Among 12 films with (110) faces, the search is for one with an ionisation energy of 9.25 eV within 0.20 eV, using HSE06@PBE calculations in GPAW, one candidate at a time. Relaxation of the crystal structures had been done beforehand with r2SCAN. For each candidate, the band gap is already known from earlier calculations:

```
candidate,crystal structure,film,band gap (eV)
Li2Se(110),antifluorite,4.3 Å,3.98
BeS(110),zinc blende,15.5 Å,3.79
SiGe2Sn(110),I-42d,"6.3 Å, H-capped",1.96
AlSb(110),–,"9 Å, Sb at the surface",1.38
TaAlO4(110),I4_1md,4.6 Å,5.75
Ga2InP3(110),Cmc2_1,11.6 Å,2.24
Pb2SeS(110),P4/mmm,9.0 Å,1.25
YAsO4(110),I4_1/amd,5.0 Å,5.50
SrCl2(110),fluorite,7.3 Å,5.59
BaSe(110),rock salt,13.9 Å,2.54
SnC(110),zinc blende,"7.2 Å, H-capped",2.92
SrCaOsH6(110),F-43m,7.8 Å,2.86
```

For films with (110) faces, earlier results point to a link: a larger band gap usually comes with a higher ionisation energy. The search uses this as a guide. A first calculation, for YAsO4(110), yields an ionisation energy of 8.88 eV. The value lies below the target, so the search turns to a larger band gap and takes TaAlO4(110), at 5.75 eV. This gives 9.23 eV. With this result, the crystal sought has been found.